We look for the biaxial strain in the (001) plane at which the mean nearest-neighbour distance of ScN (rock salt) reaches 2.207 Å within 0.002 Å, and answer this with PET-MAD-S 1.6 calculations in UPET 0.3.1. Calculations are possible at -2.25, -1.5, -0.75 and 0 % and at no intermediate or further settings.

The first run, at 0 %, gives 2.239 Å.

The current result is too high. It is known that stretching a crystal usually moves its atoms apart. The search accordingly steps to -1.5 %, where the value becomes 2.206 Å.

The value falls within the tolerance, and the search concludes here.

By interpolation, we estimate that exactly 2.207 Å lies at about -1.455 %.